Finding a target band gap among crystals that contain gallium

This section looks for a band gap of 0.90 eV, within 0.10 eV, among 11 crystals that contain gallium. We compute the band gap of each candidate separately, with PBEsol in VASP 6.6.1. All structures were first relaxed with PBE. The calculations here used those structures. The known mean atomic mass of the candidates is as follows.

```json
[
  {"candidate": "Ga2O3 (C2/m)", "mean atomic mass (u)": 37},
  {"candidate": "ZnGa2Te4 (I-4)", "mean atomic mass (u)": 102},
  {"candidate": "Ga2TeSe (Fmmm)", "mean atomic mass (u)": 87},
  {"candidate": "GaMo4Te8 (F-43m)", "mean atomic mass (u)": 113},
  {"candidate": "GaSe (NiAs type)", "mean atomic mass (u)": 74},
  {"candidate": "Ga2BAs3 (Imm2)", "mean atomic mass (u)": 63},
  {"candidate": "YGaO3 (R3c)", "mean atomic mass (u)": 41},
  {"candidate": "TiGa3 (I4/mmm)", "mean atomic mass (u)": 64},
  {"candidate": "YAlGa4N6 (Cm)", "mean atomic mass (u)": 40},
  {"candidate": "Ga5Sb2As2P (R3m)", "mean atomic mass (u)": 77},
  {"candidate": "LuGaO3 (C2/m)", "mean atomic mass (u)": 59}
]
```

For crystals that contain gallium, a higher mean atomic mass mostly goes with a smaller band gap. The search uses this trend to pick candidates.

1. For GaMo4Te8, the first candidate, the band gap is 0.00 eV.
2. This lies below the target. We therefore try ZnGa2Te4, whose mean atomic mass is lower, at 102 u. Its result is 0.95 eV.

This meets the target of 0.90 eV, so the search ends here.